I used r2SCAN in the unnamed plane-wave code to find which of 10 crystals of space group F222 reaches a phonon-limited resistivity at 300 K of 15.7 μΩ cm. The tolerance was 0.9 μΩ cm, and each run covered one candidate. Here is the Drude plasma energy of each candidate, taken from earlier calculations.

| candidate | Drude plasma energy (eV) |
|---|---|
| TiWSi2Ge2 | 3.3 |
| ZrTiSi2Ge2 | 5.3 |
| TiNbSi2Ge2 | 4.2 |
| TaSiGe | 3.8 |
| TiVSi2Ge2 | 3.9 |
| TiTaSi4 | 4.3 |
| TiSiGe | 5.1 |
| TiWSi4 | 3.3 |
| TiNbSi4 | 4.2 |
| TiMoSi4 | 3.2 |

I went by a trend seen in earlier results for crystals of space group F222. Those with a higher Drude plasma energy mostly have a lower phonon-limited resistivity at 300 K. TiSiGe came first. Its phonon-limited resistivity at 300 K is 13.7 μΩ cm. This falls short. TiTaSi4 has a lower Drude plasma energy, 4.3 eV, so I tried it next. It gives 11.9 μΩ cm. TiTaSi4 took the result further from the target. That shows the Drude plasma energy is only a rough guide. Because the last result is too low, TiVSi2Ge2 is chosen next for its lower Drude plasma energy, 3.9 eV. It yields 16.5 μΩ cm. This is the one. The search among the crystals stops here.